**The search for a specified band gap among crystals that contain aluminium**

We look among 14 crystals that contain aluminium for one with a band gap of 2.5 eV, within 0.1 eV. The candidates are calculated one after the other with PBE0, using PySCF 2.15.1. All structures had first been relaxed with PBEsol, and the calculations were then done on them.

The mean atomic mass is already known for every candidate and is listed in the table below.

| candidate | structure | mean atomic mass (u) |
|---|---|---|
| AlAs | wurtzite | 50.95 |
| AlInAsP | Pmm2 | 61.92 |
| GaAlP2 | P-4m2 | 39.66 |
| AlIn3As2P2 | Pm | 72.90 |
| AlIn2AsP2 | P3m1 | 65.58 |
| AlCuSe2 | I-42d | 62.12 |
| YAlN2 | P3m1 | 35.98 |
| Al4Sb3As | Cm | 68.52 |
| Al2GaAsP2 | P3m1 | 43.43 |
| ScAlBN3 | P3m1 | 20.79 |
| Al2InSb3 | Imm2 | 89.01 |
| AlInAsP | R3m | 61.92 |
| AlN | zinc blende | 20.49 |
| Al2InAs3 | P3m1 | 65.59 |

The choice is guided by earlier results for crystals that contain aluminium, in which those with a higher mean atomic mass mostly have a smaller band gap.

We start with Al2InSb3. Its band gap is 2.1 eV. That is too low, so the next candidate is a crystal with a lower mean atomic mass: AlIn3As2P2, whose mean atomic mass is 72.90 u. It gives 1.9 eV. The result for AlIn3As2P2 moved away from the target, against the rule of thumb, so mean atomic mass is not all that counts. The search goes on. As the result lies below the target, the next choice is AlInAsP (Pmm2), with a lower mean atomic mass of 61.92 u. It gives 2.5 eV. This crystal is therefore the one we were looking for, and no further candidates need checking.